We look for a crystal with a minimum direct gap of 0.66 eV, give or take 0.05 eV, among 10 crystals of space group R3m. Each candidate is calculated in turn with PBEsol in Quantum ESPRESSO 7.5. For each candidate, the mean nearest-neighbour distance from earlier calculations is listed here.

```
candidate	mean nearest-neighbour distance (Å)
LiAlTe2	2.58
ZnPbS2	2.44
Y2ScInN4	2.33
ScGaN2	1.99
MgZn3Cd3Se7	2.50
GePbSeS	2.78
Al3B2AsP4	2.16
Cd2SeS	2.55
Zn3Cd5Se7S	2.52
LiCd5O3F5	2.15
```

In crystals of space group R3m, as earlier results show, the minimum direct gap mostly decreases as the mean nearest-neighbour distance becomes larger. This served as our guide in the search. First we calculate GePbSeS and obtain 0.17 eV. To bring the value up, we take LiAlTe2, which has a smaller mean nearest-neighbour distance (2.58 Å). This gives 0.35 eV. The next candidate is chosen with a straight line through the last two results, which meets the target at a mean nearest-neighbour distance of about 2.24 Å. This is closest to Al3B2AsP4 (2.16 Å), which gives 0.66 eV. This crystal therefore meets the requirement, which completes the search after three runs.